Which of 10 crystals that contain zirconium has a band gap of 1.7 eV, give or take 0.1 eV? To answer this, we calculate the band gap of one candidate after another, using PBEsol in GPAW. For every candidate the mean nearest-neighbour distance is known from earlier calculations, and the table below summarises these values.

| candidate | mean nearest-neighbour distance (Å) |
|---|---|
| ZrWTe8 (P422) | 2.834 |
| ZrSnO3 (cubic perovskite) | 2.231 |
| ZrMoS5 (I4mm) | 2.276 |
| ZrS (NiAs type) | 2.610 |
| Cs2ZrCl6 (Fm-3m) | 2.725 |
| Zr2Cd (I4/mmm) | 3.027 |
| Zr4Co4Sb3As (P-43m) | 2.568 |
| ZrHfS4 (P2_1/c) | 2.502 |
| ZrCrMo2 (P2/m) | 2.655 |
| ZrO2 (Pca2_1) | 2.060 |

Among crystals that contain zirconium, earlier results show that the band gap is mostly smaller when the mean nearest-neighbour distance is larger, which gives us a sensible order in which to test the candidates.

The first candidate is Zr4Co4Sb3As, and the calculation gives 1.1 eV. That falls short of the target, so we move to ZrHfS4, which has a smaller mean nearest-neighbour distance of 2.502 Å. The calculation gives 0.3 eV. Contrary to the rule of thumb, ZrHfS4 takes us further from the target. Clearly the mean nearest-neighbour distance does not decide everything, and the search goes on. Because the value is below the target, we look for a smaller mean nearest-neighbour distance and take ZrSnO3 (2.231 Å). Its result is 1.7 eV. This crystal is therefore the one we were looking for, and the search ends here.